# A search over pressure for the wanted minimum direct gap of Ga2TeSe (P-6m2)

Here is the question. At which pressure does the minimum direct gap of Ga2TeSe (P-6m2) reach 0.27 eV, within 0.01 eV? We answer it with PBE+D3(BJ) calculations in GPAW 26.7.0. The catch is that runs exist for 0, 1, 2 and 4 GPa and for nothing in between.

The first run is at 0 GPa. It gives 0.18 eV. At the extreme setting used first, the computed value is too low. The remaining settings lie on a single side, and 2 GPa is taken next. It gives 0.26 eV. This meets the target 0.27 eV within the tolerance. No more runs are needed.